# Which of the crystals that contain hafnium has the band gap we are after?

In this example we search 11 crystals that contain hafnium for one with a band gap of 2.548 eV, within 0.200 eV. Each candidate's band gap is calculated in turn with HSE06@PBE in GPAW. These calculations start from crystal structures that had been relaxed with another method, namely PBEsol. The following table gives the mean atomic mass of each candidate. These values are already known.

```
candidate	structure	mean atomic mass (u)
Zr3HfO8	Amm2	48.35
Sr2ZrHfO6	P4/mbm	54.09
BaSrZrHfO6	P4mm	59.07
Sr2ZrHfO6	C2/m	54.09
Li8HfO6	R-3	22.00
BaHf2PbO6	P4/mmm	79.75
HfGeTe4	Cmc2_1	126.92
BaCaHf2O6	I-42m	63.04
HfGeO4	P2_1/m	52.52
HfSnO4	R-3m	60.20
HfZnO3	R3c	58.37
```

Among crystals that contain hafnium, a higher mean atomic mass has mostly gone with a smaller band gap in earlier results, and this helps us decide what to try next.

1. The first candidate is BaSrZrHfO6. Its band gap comes out as 5.265 eV.
2. We are above the target, so we go to BaHf2PbO6, whose mean atomic mass is higher at 79.75 u. This gives 4.852 eV.
3. Too high. Following the rule of thumb, we move to a higher mean atomic mass and try HfGeTe4 (126.92 u), which gives 0.617 eV.

It is worth pausing to see why we stop here. The guiding rule, together with what we have calculated, tells us that mean atomic mass ought to lie between 79.75 u and 126.92 u. When we check the remaining candidates, none of them does. The best result we obtained was for HfGeTe4, at 0.617 eV, after three runs in all.